So for CsHgF3 (cubic perovskite), we're looking for the pressure where the volume per atom comes out at 16.91 Å³, within 0.10 Å³. The runs are PBEsol, done in Quantum ESPRESSO 7.5. The choices are 0, 2.5, 5 and 10 GPa. Those are the only settings we can run.

First run: 0 GPa. Result: 19.16 Å³. Right now we are too high. Here is the physics: pressure lowers the volume per atom. That points to 2.5 GPa. The result is 18.43 Å³. A linear estimate from the last two runs says about 7.7 GPa. Closest available is 10 GPa. It gives 16.92 Å³. That is inside the tolerance. We end the search after three runs.